# A worked search: bulk modulus across crystals that contain indium

We have 11 crystals that contain indium. We want one with a bulk modulus of 215.7 GPa, give or take 7.0 GPa. Each candidate is calculated in turn, using r2SCAN in VASP. The table below lists the formation energy for each candidate. These values come from earlier calculations.

| candidate | structure | formation energy (eV/atom) |
|---|---|---|
| Ga3InN4 | Cm | -0.4869 |
| Sc4InN5 | Immm | -1.7394 |
| GaInAs2 | P4/mmm | 0.1868 |
| AlIn3Sb2P2 | Amm2 | -0.2826 |
| InN | zinc blende | -0.1136 |
| InAlSb2 | P3m1 | -0.2269 |
| AlGa2In3Sb6 | P31m | -0.2071 |
| In6SbAsP4 | C222 | -0.3262 |
| GaIn2As3 | P3m1 | -0.3866 |
| AlIn4As5 | I-4m2 | -0.4290 |
| Sc4AlInN6 | C2/m | -1.6336 |

We can use a trend seen in crystals that contain indium. Those with a higher formation energy mostly have a lower bulk modulus.

We start with GaInAs2. The result is 76.5 GPa.

To bring the value up, the next candidate has a lower formation energy: Ga3InN4 (-0.4869 eV/atom). The result is 177.4 GPa.

With the result below the target, the search moved to Sc4AlInN6, whose formation energy is lower at -1.6336 eV/atom, and obtained 218.7 GPa.

So this is the crystal that matches the target of 215.7 GPa. The search ends.